## The biaxial strain in the (0001) plane at which Bi2Te3 (R-3m) reaches a chosen mean nearest-neighbour distance

I looked for the biaxial strain in the (0001) plane at which Bi2Te3 (R-3m) has a mean nearest-neighbour distance of 3.0998 Å, allowing 0.0010 Å either way, using PBE+D3(BJ) in Quantum ESPRESSO 7.5. The calculations can only be carried out at -1.5, -0.75, 0, +0.75 and +1.5 %, so the answer is limited to these settings.

At 0 %, the first calculation gave 3.1027 Å.

With the result too high, I relied on the fact that stretching a crystal usually moves its atoms apart. That points towards -0.75 %, which gave 3.0961 Å. I was not able to find a setting that reaches the target. The results for -0.75 % and 0 %, which are adjacent among the available settings, bracket 3.0998 Å without either being within the tolerance. The closest result is that of 0 %, 3.1027 Å. On a straight line between the two, the target would be reached at about -0.33 %.